## Finding the thickness of a film with (110) faces that gives InP (zinc blende) a set electron affinity

We calculate the electron affinity of InP (zinc blende) with PBE in SIESTA 5.4.2 at several values of the thickness of a film with (110) faces until it equals 3.4 eV within 0.1 eV. The search is restricted to the settings 4.2, 8.4, 12.6 and 16.9 Å.

At 16.9 Å: 4.0 eV. With the extreme setting the value is too high, which leaves settings on one side only. 12.6 Å comes next and gives 3.9 eV. Going on in the same direction, the run at 8.4 Å gives 3.7 eV. Still short of the target, so the next run goes further, to 4.2 Å, and gives 3.4 eV. The target of 3.4 eV is met within the tolerance, and the search stops here.